## Volume per atom of HfSnSe2S2 (P-3m1) as a function of biaxial strain in the (0001) plane, and where it meets the target

We want to know at which biaxial strain in the (0001) plane the volume per atom of HfSnSe2S2 (P-3m1) comes to 23.698 Å³, give or take 0.020 Å³. The calculations were done with rev-vdW-DF2 in VASP. Keep in mind that we can run it at -1.5, -1, -0.5 and 0 %, and at no other setting.

The first run, at 0 %, gave 23.852 Å³. Up to now the value is too high. It is known that stretching a crystal usually gives it more volume. Following that, the search moves on to -0.5 %, where the result is 23.694 Å³. That meets the target within the tolerance, so there was no need to go further. In all, the search used two runs.